## Selection among crystals of space group C2/m by density

To find a crystal with a density of 5.0 g/cm³ (tolerance 0.2 g/cm³) among 10 crystals of space group C2/m, we calculated candidates individually with PET-OMAD-S in UPET 0.3.1.

Already known for all candidates, the mean atomic mass is shown below.

| candidate | mean atomic mass (u) |
|---|---|
| Al5InN6 | 27.81 |
| Ge5Sn2Se7 | 82.38 |
| CdCuS2 | 60.02 |
| RuGe | 86.85 |
| Mg3Sb2 | 63.29 |
| HfTi3O8 | 37.51 |
| Pb2TeS | 143.51 |
| TaZnCdN3 | 66.79 |
| Al4RuOs | 66.54 |
| Li2TaSbN4 | 46.58 |

Among crystals of space group C2/m, a higher mean atomic mass has mostly gone with a higher density in earlier results. The search was guided by this relation.

The first candidate, RuGe, gives a density of 9.7 g/cm³.

Being too high, the value calls for a lower mean atomic mass. For Al5InN6, with 27.81 u, the result is 5.1 g/cm³.

Accordingly, this is the crystal being sought, found after two runs.